A screen of crystals of space group Cmmm for a given density of states near the Fermi level

The question here is which of the 12 crystals of space group Cmmm comes to a density of states near the Fermi level of 1.712 states/eV per atom, to within 0.050 states/eV per atom. Calculations are done one candidate at a time, with LDA (VWN) in FLEUR MaX-R8.1. All structures were relaxed with PBE in an earlier step, and were not relaxed again for these calculations. Each candidate's mean atomic mass, known in advance, is as follows.

| candidate | mean atomic mass (u) |
|---|---|
| TiW | 115.9 |
| NbW | 138.4 |
| NbV | 71.9 |
| NbWO4 | 56.8 |
| HfTa | 179.7 |
| ScHf | 111.7 |
| Fe5Pt | 79.1 |
| TiVSi2 | 38.7 |
| GaFe2B2 | 40.6 |
| TaRuO4 | 57.7 |
| CoNiCu2 | 61.2 |
| HfTiSi2 | 70.6 |

The choice was guided by earlier results for crystals of space group Cmmm: where the mean atomic mass is higher, the density of states near the Fermi level is mostly higher as well. NbV is calculated first and gives 1.592 states/eV per atom. To bring the value up, a candidate with a higher mean atomic mass is needed. Fe5Pt, whose mean atomic mass is 79.1 u, gives 0.721 states/eV per atom. Fe5Pt did not follow the expected tendency and moved away from the target, so mean atomic mass is only a partial guide. Further candidates follow. As the result falls short of the target, the next candidate has a higher mean atomic mass. NbW (138.4 u) yields 0.625 states/eV per atom. Against expectation, NbW took the result away from the target. Clearly more than mean atomic mass is involved. The search proceeds with the remaining candidates. With the result too low, the next choice is HfTa, which has a higher mean atomic mass (179.7 u). The calculation gives 1.704 states/eV per atom. As this is close enough to the target of 1.712 states/eV per atom, no further crystals were examined.